Worked example: a target onset of strong absorption among crystals that contain copper

Among 11 crystals that contain copper, we seek an onset of strong absorption of 3.821 eV, within 0.070 eV. Each trial is one HSE06 calculation in VASP 6.6.1.

From earlier calculations, the candidates have the following values of minimum direct gap.

```
candidate           minimum direct gap (eV)
VCuO3 (R-3)                            1.80
AlCuO2 (P6_3/mmc)                      3.99
CdCu2SiTe4 (Ama2)                      1.24
MgCuAgSiSe4 (I-4)                      1.88
ZnCuAgSiSe4 (I-4)                      1.47
AlCuS2 (P6_3/mmc)                      2.79
AlGaCu2Se4 (I-4)                       1.82
CuAgHgSiSe4 (I-4)                      0.94
CuSiBiS (R3m)                          1.14
CdCu2SiTe4 (I-42m)                     1.31
CuSiPS (R3m)                           1.87
```

Use the trend found earlier for crystals that contain copper: a larger minimum direct gap mostly means a higher onset of strong absorption. The search begins with AlGaCu2Se4, giving 3.034 eV. To bring the value up, we choose a larger minimum direct gap. AlCuS2 has 2.79 eV and gives 3.860 eV. This is the one looked for. It agrees with 3.821 eV within the tolerance.